Matching a chosen bulk modulus within a set of crystals with the fluorite structure

Goal of this workflow: among 9 crystals with the fluorite structure, find one whose bulk modulus is within 5 GPa of 89 GPa. The candidates are calculated one at a time in SIESTA at the LDA level. Each candidate's volume per atom is known from previous calculations and is listed below.

<table>
<tr><th>candidate</th><th>volume per atom (Å³)</th></tr>
<tr><td>BaF2</td><td>18.597</td></tr>
<tr><td>PtSn2</td><td>22.254</td></tr>
<tr><td>CoSi2</td><td>12.295</td></tr>
<tr><td>PtPb2</td><td>24.834</td></tr>
<tr><td>CoGe2</td><td>14.287</td></tr>
<tr><td>ZrO2</td><td>10.695</td></tr>
<tr><td>IrSn2</td><td>20.939</td></tr>
<tr><td>BaCl2</td><td>30.513</td></tr>
<tr><td>IrSi2</td><td>15.047</td></tr>
</table>

Previous results for crystals with the fluorite structure show bulk modulus mostly decreasing as volume per atom increases, so the candidates are chosen with that in mind. To begin, we calculate CoSi2 and obtain 198 GPa. The result is above the target. Next is PtSn2, whose volume per atom is larger at 22.254 Å³, and it comes out at 109 GPa. Going by a straight line through the last two points, the target should sit at a volume per atom of about 24.492 Å³. The best match still available is PtPb2, with 24.834 Å³. Its result is 91 GPa. That matches 89 GPa within the tolerance, so this crystal is the one, found after three runs.